The target is a volume per atom of 9.37 Å³ ± 0.02 Å³ for Ti2CrN3 (P-3m1). The required strain along [0001] under uniaxial stress is found from PBE runs in VASP 6.6.1. Calculations are available only at 0, +1.5, +3 and +4.5 %.

At 0 %, the result is 9.32 Å³.

The result so far is too low. Given that stretching a crystal usually gives it more volume, +1.5 % is run next and yields 9.40 Å³.

Settings 0 % and +1.5 % are neighbours whose results enclose the target of 9.37 Å³. Neither is within tolerance, so no setting qualifies. The closest result, 9.40 Å³, comes from +1.5 %. A linear estimate places the target at about +0.9 %.